At which biaxial strain in the (0001) plane does the band gap of Si4SnC5 (P3m1) come to 0.665 eV, within 0.020 eV? Calculations with PBE in FLEUR answer this. The settings that can be run are -3.6, -2.4, -1.2 and 0 %, and nothing in between.

A first calculation at −1.2 % yields 0.544 eV. Next, to find out which way to move from a value that is too low, we run at 0 %: 0.677 eV.

That is close enough to 0.665 eV to lie within the tolerance, so the search stops after two runs. If one interpolates between the runs, 0.665 eV itself falls at about −0.11 %.